Sought is the biaxial strain in the (001) plane at which ZnO (rock salt) has a volume per atom of 10.40 Å³, within 0.02 Å³. Calculations with PBE in Quantum ESPRESSO 7.5 are used. Runs are restricted to 0, +1.5, +3 and +4.5 %, and no other settings can be used.

Starting at 0 %, the result is 10.15 Å³.
It is known that stretching a crystal usually gives it more volume. With the current value too low, +3 % was therefore chosen next, and 10.40 Å³ was obtained.
This is within the tolerance, and the search ends.